Which of 12 single layers has an ionisation energy of 5.71 eV, within 0.09 eV? The ionisation energy is calculated with r2SCAN in GPAW, one candidate at a time.

Earlier calculations give the band gap of each candidate. The table lists these values.

| candidate | band gap (eV) |
|---|---|
| InI3 | 2.23 |
| BN | 5.24 |
| SbI3 | 2.46 |
| Hf3TiS8 | 1.11 |
| SiAs | 2.04 |
| ZrMo2O8 | 3.66 |
| W2MoTe2Se2S2 | 1.48 |
| GaIn5Te3Se3 | 1.86 |
| W2MoS6 | 1.71 |
| Sc2Te3 | 0.97 |
| ZrI2 | 0.53 |
| MgBr2 | 5.12 |

In earlier results for single layers, the band gap and the ionisation energy mostly rise together. A larger band gap thus points to a higher ionisation energy. This guides the choice. We start with BN. The calculated ionisation energy is 6.04 eV. The result is too high. We turn to a smaller band gap and choose ZrMo2O8 (3.66 eV). It yields 9.18 eV. ZrMo2O8 does not follow the rule of thumb. Its result is further from the target. Other factors besides the band gap must matter. We go on. Since the result is too high, Sc2Te3 comes next. Its band gap of 0.97 eV is smaller. The calculation gives 5.69 eV. The crystal matches the target within the tolerance. The search ends.